We are looking among 11 crystals that contain aluminium for one with a band gap of 4.9 eV, give or take 0.2 eV. Candidates are calculated one by one with r2SCAN+rVV10 in VASP. We did not relax the structures in this step. That had already been done with PBEsol.

Each candidate's mean atomic mass is known beforehand and is listed here.

```
candidate,mean atomic mass (u)
ZnAl4CdO8 (F-43m),30
Al2GaIn3Sb3As3 (Cm),88
Ca2TaAlO6 (P4/mmm),38
AlN (wurtzite),20
La2YAlO6 (P3m1),49
LuYAl2O6 (P3m1),41
AlIn2P2N (P3m1),55
AlAg (R-3m),67
Y2ScAlN4 (R3m),38
AlInB2N4 (P3m1),27
Al12W (Im-3),39
```

Among crystals that contain aluminium, those with a higher mean atomic mass mostly have a smaller band gap, judging by earlier results. That shapes which candidate we try. For the first candidate, Al12W, the band gap is 0.0 eV. We fell short, so the next pick has a lower mean atomic mass. That is AlN, with 20 u, giving 4.8 eV. That matches the target of 4.9 eV, and the search ends with this crystal.